We look for the thickness of a film with (100) faces at which NiPtSiGe (Pmn2_1) has a surface energy of 1.748 J/m², within 0.010 J/m². The runs use PBEsol in SIESTA. The set of settings for which results can be obtained is limited to 3.5, 5.2, 7 and 8.7 Å.

The search begins at 7 Å, where the value is 1.784 J/m². Too high, direction unknown. Second run at 3.5 Å: 1.520 J/m². The target lies between the results at 3.5 Å and 7 Å, so the next run is at 5.2 Å, between the two. It gives 1.754 J/m². This meets the target 1.748 J/m² within the tolerance. The search ends, having taken three runs.